At which pressure does Bi4AsBrO4 (C2/m) attain a lattice parameter b of 3.900 Å, within a tolerance of 0.001 Å? Calculations with PBEsol in CP2K are used to answer this. The set of admissible settings is restricted to 0, 0.5, 1 and 2 GPa.

The search begins at 0 GPa, where the result is 3.926 Å.

At this stage the result is too high. It is known that pressure usually shortens the lattice parameters. The search therefore moves to 1 GPa, where the calculated value is 3.912 Å.

A straight line through the last two runs reaches the target at about 1.86 GPa. The nearest available setting is 2 GPa, which gives 3.900 Å.

As this lies within the tolerance, the search terminates here.